Which of 12 crystals that contain sulfur has a minimum direct gap of 4.433 eV, within 0.200 eV? We calculate the minimum direct gap for one candidate at a time with LDA in VASP. We used crystal structures relaxed earlier with PBEsol.

Below we list the mean atomic mass, which is already available for all candidates.

| candidate | mean atomic mass (u) |
|---|---|
| Pb6TeSe2S3 (C2/m) | 135 |
| Ge2TeS (Cm) | 76 |
| ZnS (zinc blende) | 49 |
| Pb5TeSe2S2 (I4mm) | 139 |
| Hf3SnS8 (I-42m) | 76 |
| BaSO3 (P2_1/m) | 43 |
| K2S3 (Cmc2_1) | 35 |
| TaNbS5 (P2/m) | 62 |
| Zn5Se2S3 (R3m) | 58 |
| SrSO3 (P2_1/m) | 34 |
| CdSO3 (P2_1/m) | 38 |
| WS3 (P4/ncc) | 70 |

For crystals that contain sulfur, a higher mean atomic mass has mostly gone along with a smaller minimum direct gap in earlier results. That trend guides which candidate to try. The search opens with CdSO3, and its minimum direct gap is 3.364 eV. The last result is too low, which points to a crystal with a lower mean atomic mass. For SrSO3, with 34 u, we get 4.299 eV. So this crystal is the one sought, found in two runs.